The target is an in-plane stress of -3.87 GPa for Fe8Co5Pd3 (Cmm2), with a tolerance of 0.70 GPa. The setting varied is the biaxial strain in the (001) plane. Each run uses PET-OMat-S in UPET. Calculations are available only at -3, -1.5, +1.5 and +3 %.

Run 1 is at +3 % and gives 6.88 GPa.

A result that is too high calls for a change of setting. The change is chosen because more stretching needs more tensile stress. -1.5 % is taken next. It yields -4.04 GPa.

The tolerance is met. The search took two runs in total.